Which of 16 single layers has a work function of 4.34 eV, within 0.06 eV? The work function is calculated with PBE in CP2K for one candidate at a time. Earlier calculations provide the mean nearest-neighbour distance for all candidates. These values are collected below.

| candidate | mean nearest-neighbour distance (Å) |
|---|---|
| HfGe3Se6S2 | 2.5686 |
| ZrPbPBr | 2.6995 |
| NbWS4 | 2.4282 |
| TaTe2 | 2.8164 |
| Au2Te2Se | 2.7663 |
| NbSeS | 2.5272 |
| In2PbTe4 | 3.0544 |
| VMoS4 | 2.3711 |
| WMoS4 | 2.4116 |
| NbWSe4 | 2.5624 |
| Au2Te2S | 2.7298 |
| NbW3Se8 | 2.5577 |
| TaMoSe2S2 | 2.4781 |
| FeS | 2.1762 |
| NbWO4 | 2.0318 |
| HfTeSe | 2.7570 |

For single layers, earlier results indicate that the mean nearest-neighbour distance and the work function mostly move in opposite directions: a larger mean nearest-neighbour distance tends to accompany a smaller value of work function. The choice of candidates follows this.

For NbW3Se8, the first candidate, the calculation gives 5.28 eV. This result is too high, so the next candidate has a larger mean nearest-neighbour distance: TaTe2, with 2.8164 Å. It gives 4.33 eV. This crystal fulfils the condition, which concludes the search.